Which share of Zr replaced by Hf brings the lattice parameter a of ZrO2 (P4_2/nmc) to 3.577 Å, give or take 0.001 Å? The answer comes from r2SCAN calculations in the unnamed code. The data set covers 0, 25, 50, 75 and 100 % and no intermediate settings.

First, at 50 %: 3.589 Å. One run cannot show the direction, and this one came out too high. The next run, at 0 %, gives 3.601 Å. Drawing a straight line through the last two results puts the target near 100 %. The closest setting on offer, 100 %, gives 3.577 Å. Since this lies within the tolerance of the target, no further runs are needed.

The table below lists every run described above, in the order in which they were made.

```
share replaced (%),a (Å)
50,3.589
0,3.601
100,3.577
```